**Strain along [1-100] under uniaxial stress required for a specified volume per atom in Si3Ge2Sn3C4 (P3m1)**

At which strain along [1-100] under uniaxial stress does the volume per atom of Si3Ge2Sn3C4 (P3m1) come to 16.74 Å³, within 0.01 Å³? Calculations with rev-vdW-DF2 in VASP answer this. The set of permitted settings is -1, -0.5, 0, +0.5 and +1 %. Runs outside this set are not possible.

A first calculation at 0 % returns 16.82 Å³. Status: too high. Because stretching a crystal usually gives it more volume, the search moves to -0.5 %, which yields 16.79 Å³. The last two runs, joined by a straight line, give an estimate of about -1.33 %. The next run is at -1 %, the nearest setting available, and gives 16.74 Å³. The target of 16.74 Å³ is met within tolerance, and the search stops here.